### Finding the pressure that gives LiGaTe2 (I-42d) a chosen lattice parameter a

The task is to find the pressure at which the lattice parameter a of LiGaTe2 (I-42d) reaches 6.1793 Å, within 0.0070 Å. We answer this with LDA calculations in GPAW 26.7.0. The available settings are 0, 0.5, 1 and 2 GPa. Calculations at any other setting cannot be requested.

At 0 GPa, the first calculation gives 6.2190 Å.
The next run uses 0.5 GPa. It was chosen because the value so far is too high and because pressure usually shortens the lattice parameters. The result is 6.1838 Å.
Since this is close enough to 6.1793 Å, within the tolerance, no further runs are needed. The search took two runs in total.